We have 12 crystals of space group Cm and want one with a volume per atom of 23.144 Å³, within 0.600 Å³. The volume per atom is calculated for one candidate at a time, with r2SCAN using VASP. We start from the mean atomic mass, which is known for all candidates. It is listed here:

| candidate | mean atomic mass (u) |
|---|---|
| GeSn6C | 99.61 |
| In4TeSe2S | 97.11 |
| AlGaInAsP2 | 58.07 |
| HfW3Si5 | 96.71 |
| HfSi5Ge6 | 62.89 |
| Ga2InAs3 | 79.84 |
| ZrSi5Ge4C2 | 45.52 |
| AlGaIn2As4 | 78.25 |
| Si3Sn2Pb3 | 117.91 |
| SiGe3Sn2 | 80.57 |
| AlGa5P6 | 46.79 |
| BaSrAs2O6 | 47.08 |

In earlier results for crystals of space group Cm, the mean atomic mass and the volume per atom have mostly risen together, so that a higher mean atomic mass usually means a larger volume per atom. We follow this pattern when choosing the next candidate.

The search starts with AlGa5P6, which gives 20.306 Å³.

That is too low, so the next candidate should have a higher mean atomic mass: AlGaInAsP2, at 58.07 u. It gives 22.857 Å³.

With this result the search ends: this crystal is the one that was looked for.